**Adjusting the strain along [1-100] under uniaxial stress to reach a target uniaxial stress in GaAlP2 (R3m)**

We look for the strain along [1-100] under uniaxial stress at which GaAlP2 (R3m) has a uniaxial stress of -3.274 GPa. A result within 0.300 GPa of this counts as a match. All runs use GFN1-xTB in tblite 0.8.0. To answer this, we work with a short list of settings: -3, -1.5, +1.5 and +3 %. No other settings can be used for the runs.

We begin at -1.5 %. This first run gives -1.548 GPa.

The value so far is too high. We know that more stretching needs more tensile stress, so the next setting should lie on the side this points to. We try -3 %, which gives -3.126 GPa. That result lies within the tolerance, and we can stop here. The search took two runs.